Search over biaxial strain in the (0001) plane for HgCdTe2 (P3m1). Goal: in-plane stress = 1.5 GPa within 0.2 GPa. Runs: LDA, CP2K. Runs are available only at -2, -1, +1 and +2 %.

Start at −2 %. Result: −1.6 GPa. Value so far is too low. Since more stretching needs more tensile stress, the next setting is +1 %, which gives 0.8 GPa.

A line through the last two results gives about +1.9 %. Nearest setting is +2 %, result 1.5 GPa. The result is close enough to 1.5 GPa. Search ends.